## Searching crystals of space group P2_13 for a target density of states near the Fermi level

We want to find, among 12 crystals of space group P2_13, one with a density of states near the Fermi level of 0.72 states/eV per atom, give or take 0.03 states/eV per atom. Candidates are calculated one after another with PBE in FLEUR MaX-R8.1. The crystal structures were relaxed beforehand with PBEsol. Below, each candidate is listed with its known mean atomic mass.

| candidate | mean atomic mass (u) |
|---|---|
| MnGe | 63.78 |
| MnPb | 131.07 |
| CrSi | 40.04 |
| GaPt | 132.40 |
| AlPt | 111.03 |
| PdSi | 67.25 |
| AlCo | 42.96 |
| AlPd | 66.70 |
| TcSi | 62.54 |
| PtSi | 111.58 |
| MgPt | 109.69 |
| NiSi | 43.39 |

In earlier work on crystals of space group P2_13, the density of states near the Fermi level has generally been lower where the mean atomic mass is higher, so we pick candidates with that in mind.

1. A first calculation, for PdSi, yields a density of states near the Fermi level of 0.32 states/eV per atom.
2. Too low, then, so we look for a lower mean atomic mass and pick AlCo (42.96 u). The result is 0.75 states/eV per atom.

This is the crystal in question, found after two runs.